Exercise: searching crystals with the fluorite structure for a wanted density

Exercise: which of 9 crystals with the fluorite structure has a density of 5.75 g/cm³, within 0.20 g/cm³? The density is calculated with PBE in VASP, one candidate at a time.

The mean atomic mass of each candidate is already known. It is listed below.

```
candidate  mean atomic mass (u)
RhO2                         45
TaAl2                        78
ScAs2                        65
VH2                          18
TaIn2                       137
TlRh2                       137
NiN2                         29
YbSe2                       110
TaGa2                       107
```

For crystals with the fluorite structure, earlier results link the two properties: a higher mean atomic mass mostly comes with a higher density. This tells us which candidate to try. The search begins with TaGa2, which gives 8.77 g/cm³. Too high. We move to a lower mean atomic mass and choose RhO2 (45 u). This gives 7.57 g/cm³. The result lies above the target. So we turn to VH2, which has a lower mean atomic mass of 18 u. Its value is 4.71 g/cm³. By a linear estimate, the target needs a mean atomic mass of about 28 u. The nearest crystal left is NiN2, with 29 u. Its value is 5.69 g/cm³. This crystal meets the target of 5.75 g/cm³. We stop after four runs.